Target volume per atom among crystals that contain bismuth

A crystal with a volume per atom of 27.0 Å³, within 1.0 Å³, is sought among 13 crystals that contain bismuth. One candidate at a time is calculated with MACE-MPA-0 in MACE.

Below, each candidate is listed with its known mean atomic mass.

| candidate | structure | mean atomic mass (u) |
|---|---|---|
| Ba2Bi2O5 | P2_1/c | 85.85 |
| Na2NbBiO6 | R-3 | 44.39 |
| YCr2BiO6 | R3 | 49.79 |
| SrPbBi4O8 | Amm2 | 89.91 |
| Sr2NbBiS6 | P4/mmm | 66.95 |
| Ba3LaBi2 | Immm | 161.48 |
| Mg10GeBi | C2 | 43.72 |
| DyBi2ClO4 | P4/mmm | 84.99 |
| In3Ni8Bi | P-6m2 | 85.25 |
| Ba4BiSb | Cmcm | 146.68 |
| K2NbBiO6 | Fm-3m | 47.61 |
| Sc3BiO6 | R32 | 43.98 |
| GeBiSbSe4 | I-4m2 | 102.75 |

Among crystals that contain bismuth, a higher mean atomic mass mostly goes with a larger volume per atom. This is known from earlier results. We use it to choose the next candidate. The first calculation, for DyBi2ClO4, gives 17.3 Å³. Too low a result calls for a higher mean atomic mass. The candidate GeBiSbSe4, at 102.75 u, gives 27.2 Å³. The crystal therefore meets the target. No further candidates were examined.